### Searching over the biaxial strain in the (001) plane for a wanted density in ScPO4 (I4_1/amd)

The target for ScPO4 (I4_1/amd) is a density of 3.56 g/cm³, within 0.01 g/cm³. The setting to find is the biaxial strain in the (001) plane, and PET-OMat-S calculations in UPET are used for it. The choice is limited to -1, -0.5, 0, +0.5 and +1 %. Settings in between can't be run.

The first run, at +1 %, gives 3.54 g/cm³. So far the result is too low. We know that stretching a crystal usually lowers its density. That points to 0 %, which gives 3.59 g/cm³.

The last two runs, joined by a straight line, point to about +0.60 %. So the next run is at +0.5 %, the nearest setting available, and it gives 3.56 g/cm³. This meets the target, and we stop.